The task: find the strain along [100] under uniaxial stress at which the volume per atom of K2MnCoF6 (P4/mmm) comes to 13.854 Å³, within 0.006 Å³. The runs use PBEsol in the unnamed code. The choice of settings is fixed. Calculations can be done at 0, +0.8, +1.6 and +2.4 %, and at no other values.

We start at 0 %. The result is 13.740 Å³. Here the result is too low. It is known that stretching a crystal usually gives it more volume. Following this, we try +0.8 %. It yields 13.778 Å³. Next comes a linear estimate. The last two runs point to about +2.40 %. At +2.4 %, the closest setting, the result is 13.852 Å³. That is close enough to 13.854 Å³. The search stops after three runs.